Aim: find which of 14 crystals that contain magnesium reaches a density of 5.8 g/cm³, give or take 0.2 g/cm³. Method PBE, program VASP, one crystal at a time.

Known mean atomic mass of each candidate:

| candidate | mean atomic mass (u) |
|---|---|
| MgSnO3 (R32) | 38.2 |
| Mg3Zn4CdSe8 (Pm) | 67.4 |
| Mg3Mn2Cd3O8 (Pmm2) | 40.5 |
| Mg14CdSb (P-6m2) | 35.9 |
| MgSiN2 (R-3m) | 20.1 |
| Mg2Zn2HgO5 (R3m) | 46.0 |
| SrMgF4 (P4/mmm) | 31.3 |
| Mg2Cu3O5 (R3m) | 31.9 |
| Mg2WMoH4O10 (P1) | 27.4 |
| La2Mg17 (P6_3/mmc) | 36.4 |
| Mg2CuAsP (P3m1) | 43.6 |
| MgTiTlAg (F-43m) | 96.1 |
| Mg5SeS4 (R3m) | 32.9 |
| MgZn4GaOs2 (R-3m) | 92.0 |

I go by a trend from earlier results for crystals that contain magnesium: the ones with a higher mean atomic mass mostly also have a higher density. For Mg2WMoH4O10, the first candidate, the density is 3.7 g/cm³. Since the value is too low, I pick Mg2Zn2HgO5, whose mean atomic mass is higher at 46.0 u. Result: 5.7 g/cm³. This is the crystal I was looking for, and the search ends after two runs.